The aim is to find the pressure at which Ga4GeO8 (C2/m) has a mean nearest-neighbour distance of 1.8933 Å within 0.0020 Å, using BLYP calculations in SIESTA. Runs are available only at 0, 3, 6 and 12 GPa.

At 0 GPa, the starting point, the result is 1.9052 Å. The current value is too high, and pressure usually brings the atoms closer together. This points to 3 GPa as the next setting. It gives 1.8941 Å. The value falls inside the tolerance, and the search ends here.